We had 11 crystals of space group P4mm that contain fluorine and wanted one with a maximum zone-centre phonon frequency without LO shift of 281.1 cm⁻¹, give or take 3.0 cm⁻¹. Each candidate took its own PET-MAD-S 1.6 calculation in UPET, one after the other.

Here is the volume per atom for each candidate, as known from earlier calculations.

| candidate | volume per atom (Å³) |
|---|---|
| Zr2Ge2PF | 17.00 |
| SnPbBr2F2 | 22.04 |
| SnPbI2F2 | 26.51 |
| CsTlBrF | 36.18 |
| La2AsClF2 | 20.38 |
| La2BiClF2 | 22.73 |
| BaSrCu2S2F2 | 17.84 |
| Pb2BrClF2 | 21.60 |
| Ba2Zr2N3F3 | 16.68 |
| La2SbClF2 | 22.23 |
| SnPbCl2F2 | 20.03 |

The choice was guided by earlier results for crystals of space group P4mm that contain fluorine, where those with a larger volume per atom mostly had a lower maximum zone-centre phonon frequency without LO shift.

We picked SnPbI2F2 to start with, and it came out at 263.1 cm⁻¹.

The value was too low. Next came La2BiClF2, a crystal with a smaller volume per atom (22.73 Å³), and it gave 281.8 cm⁻¹.

That matched 281.1 cm⁻¹, which made this the crystal we had been after.